## Protocol: selecting one of the crystals that contain lanthanum by its band gap

Using CP2K with PBE, I determine which of 15 crystals that contain lanthanum has a band gap of 1.2 eV, to within 0.1 eV, by calculating one candidate after another. Before these calculations, I had relaxed the crystal structures with PBEsol.

For every candidate I already have the mean atomic mass:

```
candidate           mean atomic mass (u)
LaFeBi2O6 (R3)                     70.87
LaAl3O6 (P3m1)                     31.59
LaCrPO (P4/nmm)                    59.47
LaYAl2O6 (Fm-3m)                   37.78
KLaHf2O6 (Amm2)                    63.10
LaCrSbO (P4/nmm)                   82.17
LaIn3 (Cu3Au type)                120.84
LaScO3 (P6_3/mmc)                  46.37
La2TiPtS6 (Fm-3m)                  71.31
La2O3 (P-3m1)                      65.16
La2ScGaO6 (P4/mmm)                 48.85
La2HfCuS6 (Fm-3m)                  71.22
LaAgO2 (R-3m)                      69.69
La2Sc2SiPb (I4mm)                 100.50
La3NbO7 (Cmcm)                     56.51
```

Earlier results for crystals that contain lanthanum show that those with a higher mean atomic mass mostly have a smaller band gap. I use this to guide the choice of the next candidate. I begin with La2TiPtS6 and obtain a band gap of 0.0 eV. With the result below the target, I go to a lower mean atomic mass and calculate La3NbO7 (56.51 u). It gives 2.9 eV. From a straight line through the previous two points, I expect the target at a mean atomic mass of roughly 65.19 u. I calculate La2O3 (65.16 u), the nearest one left, and obtain 3.8 eV. With La2O3, the value moved away from the target. This shows that the mean atomic mass is not the only thing that counts. I continue. Since the result exceeds the target, I choose La2HfCuS6, with a higher mean atomic mass of 71.22 u. It yields 0.0 eV. I estimate with a straight line through the last two results that the target lies at a mean atomic mass of about 69.31 u. The nearest remaining candidate, LaAgO2 (69.69 u), gives 3.0 eV. Too high. The next candidate has a higher mean atomic mass: LaFeBi2O6 (70.87 u). The result is 1.3 eV. The result is close enough to 1.2 eV, so this crystal is my answer.